This section looks for the share of O replaced by N at which the lattice parameter b of HfSn3O8 (C2/m) is 6.498 Å, within 0.001 Å. All runs use PBE in the unnamed plane-wave code. Calculations can be carried out only at the following settings: 0, 4.17, 6.25 and 12.5 %.

A first run at 12.5 % yields 6.517 Å. With the first run at the end of the available range and its result too high, all remaining candidates lie on one side. 6.25 % is tried next and gives 6.502 Å. The last two runs, joined by a straight line, put the target near 4.6 %. 4.17 % is the closest available setting and gives 6.497 Å. That result lies within the tolerance, so the search stops here after three runs.